## On the biaxial strain in the (0001) plane required for a given volume per atom of Cd2TeSe (P3m1)

At what biaxial strain in the (0001) plane does the volume per atom of Cd2TeSe (P3m1) reach 31.79 Å³, to within 0.10 Å³? This question is addressed here by calculations with PBE in VASP. The set of settings at which calculations were possible is limited to -3, -1.5, 0, +1.5 and +3 %.

The starting point is 0 %, for which the calculation returns 32.99 Å³. The value obtained so far is too high. Since stretching a crystal usually gives it more volume, the next run uses -1.5 %, which gives 32.39 Å³. A straight line through the last two results reaches the target at about -3.0 %. The nearest available setting is -3 %, which gives 31.78 Å³. Since this agrees with the target of 31.79 Å³ to within the tolerance, the search concludes after three runs.